The task is to find the strain along [010] under uniaxial stress at which TaNb3Co12 (Pmm2) has a mean nearest-neighbour distance of 2.4402 Å, to within 0.0030 Å. Each run uses PBEsol in GPAW 26.7.0. Runs can only be done at -3.6, -2.4, -1.2 and 0 %. Nothing in between is available.

At 0 %, the first calculation yields 2.4559 Å. We know that stretching a crystal usually moves its atoms apart. With the value so far too high, the next setting to try is −2.4 %. It gives 2.4231 Å. A straight line through the last two runs reaches the target at about −1.1 %. The nearest available setting is −1.2 %, which gives 2.4404 Å. The target of 2.4402 Å is met within the tolerance, and the search finishes after three runs.

All runs from this section appear below in the order of calculation.

\begin{tabular}{lr}
\hline
strain (\%) & mean nearest-neighbour distance (Å) \\
\hline
0 & 2.4559 \\
-2.4 & 2.4231 \\
-1.2 & 2.4404 \\
\hline
\end{tabular}